One candidate at a time, r2SCAN calculations in VASP give the surface energy of 10 films with (11-20) faces, until one reaches 2.04 J/m² within 0.08 J/m². The table below collects the mean nearest-neighbour distance of all candidates, as obtained in earlier calculations.

```
candidate	crystal structure	film	mean nearest-neighbour distance (Å)
Al3Ir(11-20)	R-3m	7.2 Å	2.56
NbAlN2(11-20)	R-3m	8.7 Å	1.99
Al4SbAs2P(11-20)	P3m1	6.1 Å	2.42
AlSb(11-20)	wurtzite	4.4 Å	2.62
NaSbO3(11-20)	R-3	10.7 Å	2.03
MgCd2Te2Se(11-20)	P3m1	8.9 Å	2.67
PdTeSe(11-20)	P3m1	7.8 Å	2.58
CoPtO2(11-20)	R-3m	5.6 Å	1.88
B5Sb2AsP2(11-20)	R3m	5.2 Å	2.00
Nb2PC(11-20)	P6_3/mmc	6.5 Å	2.23
```

Earlier results for films with (11-20) faces show that those with a larger mean nearest-neighbour distance mostly have a lower surface energy. The search uses this to choose the next candidate. First calculated is MgCd2Te2Se(11-20). Its surface energy comes out as 0.29 J/m². The result lies below the target. Next is B5Sb2AsP2(11-20), whose mean nearest-neighbour distance of 2.00 Å is smaller, and the calculation gives 1.32 J/m². With the value too low, CoPtO2(11-20) follows, with a smaller mean nearest-neighbour distance of 1.88 Å. It yields 2.00 J/m². This crystal is the one that was looked for, and the search ends after three runs.